At which strain along [11-20] under uniaxial stress does the density of AlGaPN (P3m1) reach 3.94 g/cm³, within 0.01 g/cm³? To answer this I ran calculations with LDA in CP2K. Please keep in mind that the runs are restricted to -2.4, -1.2, 0, +1.2 and +2.4 %.

At 0 %, the first calculation gave 3.90 g/cm³. It is known that stretching a crystal usually lowers its density. As the value was too low, the next run used -1.2 %, and the result was 3.92 g/cm³. The last two runs, joined by a straight line, suggest about -2.4 %. At -2.4 %, the nearest setting available, the result was 3.94 g/cm³. As this is within the tolerance, no further runs were needed. The search took three runs in total.